To find a crystal with a volume per atom of 21.911 Å³ (within 0.700 Å³) among 10 crystals of space group R3m, I ran SevenNet-0 calculations in SevenNet 0.13.0, one candidate after another.

The mean atomic mass of every candidate is already known and is listed below.

| candidate | mean atomic mass (u) |
|---|---|
| Si4GeC5 | 25 |
| CdSnSbP | 96 |
| Al3InSb2P2 | 63 |
| ZrHf2N2 | 95 |
| Ga2PN | 46 |
| Al3In2As5 | 69 |
| Li3ZnSn | 41 |
| MgCdTeS | 74 |
| ZrTiPb2O6 | 65 |
| MgSnSb2 | 97 |

Past results for crystals of space group R3m show the mean atomic mass and volume per atom rising together for the most part, with a higher mean atomic mass generally meaning a larger volume per atom. That shaped the order of the search.

For ZrHf2N2, the first candidate, the volume per atom came out as 14.213 Å³. That is too low, so the next candidate had a higher mean atomic mass: MgSnSb2, at 97 u. It gave 35.805 Å³. Too high, so I moved to a crystal with a lower mean atomic mass, namely CdSnSbP (96 u), which gave 30.852 Å³. No luck, I'm sorry to say. The search is done, and whilst the results and the guiding rule suggest a mean atomic mass somewhere from 95 u to 96 u, there isn't an untried candidate within those bounds. Of everything tested, ZrHf2N2 came nearest, at 14.213 Å³.